The question is at which strain along [100] under uniaxial stress the mean nearest-neighbour distance of CdZnS2 (P-4m2) reaches 2.422 Å, to within 0.001 Å. Calculations with CP2K at the PBE level are used to answer it. Calculations are, however, available only at -4.5, -3, -1.5 and 0 %, so the answer must be drawn from these settings alone.

Starting at 0 %, one obtains 2.428 Å.

−1.5 % is the setting taken next. The reasoning is straightforward: the value is at present too high, and stretching a crystal usually moves its atoms apart. At −1.5 % the calculation gives 2.422 Å. This agrees with the target of 2.422 Å to within the tolerance, and the search ends after two runs.